### Search over biaxial strain in the (001) plane for a chosen in-plane stress of Si8GeC7 (Pm)

I want to know at which biaxial strain in the (001) plane the in-plane stress of Si8GeC7 (Pm) reaches 2.0 GPa, within 0.4 GPa. I answer this with PBE calculations in GPAW. The available runs cover -1, -0.5, +0.5 and +1 % and nothing in between.

I start at +1 % and get 4.2 GPa. With the value too high, I used what is known from physics: more stretching needs more tensile stress. That pointed me to -0.5 %, and the run gave -2.3 GPa. A straight line through the last two runs reaches the target at about +0.49 %. The nearest setting available is +0.5 %, which gives 2.2 GPa. That is within the tolerance, so I ended the search here after three runs.